We search for the strain along [100] under uniaxial stress that brings the transverse strain of ZnCdO2 (P-4m2) to 0.6 % within 0.1 %, using PET-MAD-S 1.6 in UPET 0.3.1. Runs are available at -1.5, -0.75, +0.75 and +1.5 % and at no other setting.

A first calculation at +0.75 % gives −0.3 %. With the value too low, the study turns to the side that the physics favours, because a crystal that is stretched in one direction usually shrinks across it. It runs −1.5 % and obtains 0.6 %. That meets the target of 0.6 % within the tolerance, and the search stops after two runs.